Runs with PBE in VASP 6.6.1 were used to locate the biaxial strain in the (001) plane at which the mean nearest-neighbour distance of WP2 (Cmc2_1) equals 2.2934 Å to within 0.0020 Å. The set of possible settings is fixed: -2.4, -1.2, 0, +1.2 and +2.4 %.

Starting at 0 %, the result is 2.2776 Å. So far the value is too low. The next setting follows from the fact that stretching a crystal usually moves its atoms apart, which points to +2.4 %. Its result is 2.2921 Å. This is close enough to 2.2934 Å, and the search ends after two runs.